We ask which of 12 crystals that contain silicon has an effective hole mass of 0.7 mₑ, within 0.1 mₑ, and calculate the effective hole mass one candidate at a time with PW91 in SIESTA. Earlier calculations give the band gap of each candidate, as the table lists.

\begin{tabular}{lrr}
\hline
candidate & structure & band gap (eV) \\
\hline
Si2GeSnO8 & P1 & 2.7 \\
ScInSi2O7 & C2 & 3.4 \\
SrGaSiH & P3m1 & 0.4 \\
Ti2Pt2SiGe & P-4m2 & 0.8 \\
Si2GeSnO8 & C2 & 3.0 \\
Si2GeCO8 & C2 & 4.1 \\
Li4SiGeO6 & Cm & 3.9 \\
SiSn3O8 & Cmmm & 0.4 \\
Si3SnO8 & C2 & 3.1 \\
HfNiSi & half-Heusler & 0.7 \\
Si9Ge & I-4m2 & 0.6 \\
Si2SnC3 & P3m1 & 0.7 \\
\hline
\end{tabular}

Among crystals that contain silicon, a larger band gap mostly goes with a larger effective hole mass, according to earlier results. The search uses this to pick the next candidate. For Si3SnO8, the first candidate, we obtain an effective hole mass of 3.2 mₑ. Too high. The next candidate, SrGaSiH, has a smaller band gap (0.4 eV) and yields 0.4 mₑ. Since the value lies below the target, we choose a larger band gap and calculate Ti2Pt2SiGe (0.8 eV), which gives 0.7 mₑ. This crystal meets 0.7 mₑ, and the search concludes.